Worked example: which share of As replaced by P yields the wanted band gap for Al2Ga2InAs5 (Cm)

Problem: at which share of As replaced by P does the band gap of Al2Ga2InAs5 (Cm) reach 2.237 eV, within 0.010 eV? We answer this with calculations using HSE06@PBE in GPAW 26.7.0. The crystal structures were relaxed beforehand with PBE. Runs are possible only at the settings 0, 20, 60, 80 and 100 %.

At 0 %, the calculation gives 1.213 eV. A first result below the target at the outermost setting leaves only one direction open. The search therefore turns to 60 % and finds 1.996 eV. A linear estimate from the last two runs gives about 78 %. The nearest setting we can use is 80 %. There the value is 2.213 eV. The direction is correct. The step was too small, so we try 100 %. This gives 2.241 eV. The tolerance is met. The search took four runs.